### Biaxial strain in the (0001) plane needed for a chosen in-plane stress in MgTiO3 (R-3)

We look for the biaxial strain in the (0001) plane at which MgTiO3 (R-3) has an in-plane stress of 3.4 GPa. A deviation of up to 0.8 GPa is accepted. Each run is a PBE calculation with VASP 6.6.1. The list of possible settings is fixed: -2, -1, +1 and +2 %. Runs at other settings are not possible.

At -2 %, the first calculation gives -8.3 GPa. The search stands at a value that is too low. It is known that more stretching needs more tensile stress. Following that, the next setting is -1 %. It gives -4.0 GPa.

A straight line through the last two runs reaches the target at about +0.7 %. The nearest available setting is +1 %, which gives 3.8 GPa. Result: +1 % gives 3.8 GPa, which meets the target.